Finding the biaxial strain in the (0001) plane that gives Sb2TeSeS (R3m) a chosen band gap

This section determines the biaxial strain in the (0001) plane that brings the band gap of Sb2TeSeS (R3m) to 0.60 eV within 0.01 eV. The calculations use PBE+D3(BJ) in VASP 6.6.1. The setting must come from the list -0.75, 0, +0.75 and +1.5 %, as these are the only values at which a run is possible.

The first run, at 0 %, gives 0.52 eV. We are below the target but cannot yet tell which way to move, so we calculate at +0.75 % as well. This gives 0.43 eV. From a linear estimate through the last two points, the target lies at about -0.67 %. At -0.75 %, the closest available setting, the calculation gives 0.60 eV. The result is close enough to the target of 0.60 eV, so no further run is needed.